## What biaxial strain in the (001) plane gives ZrPt3Se8 (P2/m) the density we are after

At what biaxial strain in the (001) plane does the density of ZrPt3Se8 (P2/m) reach 8.537 g/cm³, to within 0.006 g/cm³? Calculations with PBE+D3(BJ) in GPAW answer the question. Any answer has to come from a short list, since runs are available at -0.8, 0, +0.8 and +1.6 % and nowhere in between.

We begin at 0 %, which yields 8.499 g/cm³. Because stretching a crystal usually lowers its density, a value that is too low points towards -0.8 %. Running that setting yields 8.537 g/cm³. The result is within the tolerance, so the search finishes after two runs.